Goal: find, among 15 crystals of space group Cm that contain phosphorus, one with a formation energy of -0.45 eV/atom (±0.03 eV/atom). Each candidate is calculated in turn with PBEsol in VASP 6.6.1. Previous calculations provide the volume per atom for each candidate, listed below.

```
candidate,volume per atom (Å³)
Ga3In3Sb2P4,25.4
YAl3P2N2,16.2
Al3In3Sb3As2P,27.9
AlB3P2N2,10.0
Ga5As4P,22.1
Nb4AsP3,15.9
Al4InSb2P3,24.7
GaIn5As5P,26.8
GaIn4Sb3AsP,30.1
Al5As4P,22.4
Ga3InAsP3,21.9
Al5As2P3,21.4
Ga5InAs3P3,22.2
Al5InAs2P4,22.0
MgZn2Si2GeP6,20.0
```

The choice uses a trend from earlier results for crystals of space group Cm that contain phosphorus: where the volume per atom is larger, the formation energy is mostly higher too.

The first candidate is Nb4AsP3, with a formation energy of -1.01 eV/atom. Too low. A larger volume per atom should help, so the next candidate is GaIn5As5P, with a volume per atom of 26.8 Å³. It gives -0.20 eV/atom. Joining the last two results by a straight line, the target falls at a volume per atom of about 23.4 Å³. Next is Al5As4P, at 22.4 Å³: -0.46 eV/atom. That is the one, so no further candidates need to be checked.